This study searches among 13 crystals that contain strontium for one with a formation energy of -3.0232 eV/atom, to within 0.1000 eV/atom, calculating candidates one by one with PBE in GPAW 26.7.0.

Earlier calculations provide the mean nearest-neighbour distance for every candidate. These values are collected in the following table.

| candidate | structure | mean nearest-neighbour distance (Å) |
|---|---|---|
| SrCoSeO2 | P4/mmm | 2.268 |
| Sr2HgP2 | Ibam | 2.870 |
| Sr2ZrSi2O8 | P4bm | 1.825 |
| SrCuO2 | P4/mmm | 2.146 |
| Sr2AlIn2Pb | P3m1 | 3.103 |
| SrAl2Cu2O6 | I4/mcm | 1.852 |
| Sr2ZrNbO6 | C2/m | 2.149 |
| SrCa2MgSi2 | P2_1/c | 2.884 |
| BaSrTiSnO6 | Pmmm | 2.172 |
| Sr5Al9 | R-3m | 2.980 |
| SrLi4 | P6_3/mmc | 3.052 |
| BaSrZr2O6 | Amm2 | 2.223 |
| BaSrZr2O6 | R3m | 2.234 |

In earlier results for crystals that contain strontium, candidates with a larger mean nearest-neighbour distance have mostly had a higher formation energy. This is used here to narrow the choice. For Sr2HgP2, the first candidate, the result is -0.7662 eV/atom. The value is above the target. The next candidate therefore has a smaller mean nearest-neighbour distance: SrCuO2, at 2.146 Å, gives -1.6819 eV/atom. As the result exceeds the target, we turn to a crystal with a smaller mean nearest-neighbour distance, namely Sr2ZrSi2O8 (1.825 Å), which yields -2.9818 eV/atom. This crystal meets the requirement, and the search is complete after three runs.